Searching crystals of space group P3m1 for a crystal with the wanted elastic constant C44

The task is to find, among 8 crystals of space group P3m1, one whose elastic constant C44 is 74 GPa, within 6 GPa. I calculate candidates one by one with PET-OMAD-S in UPET. The table below lists the formation energy of each candidate from earlier calculations.

<table>
<tr><th>candidate</th><th>formation energy (eV/atom)</th></tr>
<tr><td>CdHg3Se2S2</td><td>-0.284</td></tr>
<tr><td>BaGaGeH</td><td>-0.546</td></tr>
<tr><td>Al3As2P</td><td>-0.471</td></tr>
<tr><td>InAgSn</td><td>0.024</td></tr>
<tr><td>CdSnPbSe3</td><td>-0.481</td></tr>
<tr><td>GaB2P3</td><td>-0.216</td></tr>
<tr><td>Ta2WMoN4</td><td>-0.903</td></tr>
<tr><td>Zr5HfCN5</td><td>-1.828</td></tr>
</table>

For crystals of space group P3m1, earlier results show the elastic constant C44 mostly falling as the formation energy rises. I use this to pick the next candidate.

The first candidate is Al3As2P, with an elastic constant C44 of 33 GPa. That is too low, so I take a crystal with a lower formation energy next: Ta2WMoN4, whose formation energy is -0.903 eV/atom. It gives 237 GPa. From the last two results, a straight line gives about -0.558 eV/atom for the formation energy. I take BaGaGeH (-0.546 eV/atom), the nearest candidate left, and get 36 GPa. After three runs, the search ends without a match. The results so far and the rule behind the search point to a crystal with a formation energy between -0.903 eV/atom and -0.546 eV/atom, but none of the untried candidates lies in that range. The closest value comes from BaGaGeH, at 36 GPa.